The question here is which of 8 crystals of space group C2 has a formation energy of -0.4317 eV/atom, within 0.0500 eV/atom. The formation energy is calculated one candidate at a time with r2SCAN in the unnamed code.

To guide the choice, the table below gives the known mean atomic mass of every candidate.

| candidate | mean atomic mass (u) |
|---|---|
| HfNiSi2Ge2 | 73.1 |
| Cd2SiGeAs2P2 | 67.2 |
| Si4Se7S | 58.1 |
| In2Cu2Te3S | 96.4 |
| LiNb2AgN3F3 | 40.0 |
| TiMoN | 52.6 |
| ZrTiSi2Ge2 | 56.8 |
| TiC3O8 | 17.7 |

For crystals of space group C2, previous results indicate that the formation energy is mostly higher where the mean atomic mass is higher. This trend is used to choose candidates.

Starting with LiNb2AgN3F3, we obtain a formation energy of -1.7348 eV/atom. This is too low, so a crystal with a higher mean atomic mass is next: In2Cu2Te3S, whose mean atomic mass is 96.4 u. It gives -0.4184 eV/atom. This crystal therefore meets the requirement, which completes the search.